Question: at which strain along [0001] under uniaxial stress does the volume per atom of FeNi2Pd (R3m) reach 12.503 Å³, within 0.008 Å³? Answered with MACE-MPA-0 calculations in MACE. Only the settings -3, -2, -1 and 0 % are open for runs.

At 0 % the calculation gives 12.555 Å³. So far the result is too high. Because stretching a crystal usually gives it more volume, the search moves to −2 %. The result there is 12.447 Å³. Drawing a straight line through the last two results gives about −1.0 %. −1 % is the nearest setting and yields 12.500 Å³. That lies close enough to the target of 12.503 Å³, and the search stops here after three runs.